## Finding the biaxial strain in the (010) plane at which W3Mo2 (C2/m) reaches a target in-plane stress

To locate the biaxial strain in the (010) plane at which W3Mo2 (C2/m) attains an in-plane stress of -4.9 GPa within 1.0 GPa, we performed PBE calculations in VASP at several settings. The setup permits computations at -2, -1, +1 and +2 %, and no further settings are included in the series.

The search opens with a run at +1 %, which gives 4.6 GPa.

As the current result is too high and more stretching needs more tensile stress, the search continues on the side this indicates, with -2 %. That run gives -10.7 GPa.

A straight line through the last two runs reaches the target at about -0.9 %. The nearest available setting is -1 %, and there the calculation gives -5.0 GPa.

With this value inside the tolerance, the search is complete after three runs.